At what pressure does the minimum direct gap of MgTe (wurtzite) come to 2.7 eV, within 0.1 eV? To find out, calculations were run with PBEsol in GPAW. Structural relaxation was done separately, with PBE, before the properties were calculated. Calculations are available only at the settings 0, 1.5, 3 and 6 GPa.

The initial run is made at 1.5 GPa and gives 2.3 eV. Since the result is too low and its dependence on the setting is not yet known, a second calculation is made at 6 GPa, giving 2.7 eV. The result falls within the tolerance, which ends the search after two runs.